We search for the pressure that brings the minimum direct gap of Zn2Sn3O8 (C2/m) to 1.308 eV, with a tolerance of 0.007 eV. Each run uses PBE+D3(BJ) in CP2K 2026.2. The choice of settings is limited to 0, 1.5, 3 and 4.5 GPa.

We start at 0 GPa and obtain 1.166 eV. The first result, taken at an end of the range, was too low. This leaves only one direction open. Running with 3 GPa gives 1.263 eV. A straight line through the last two runs reaches the target at about 4.4 GPa. The nearest available setting is 4.5 GPa, which gives 1.307 eV. The value is close enough to the target, so the search ends after three runs.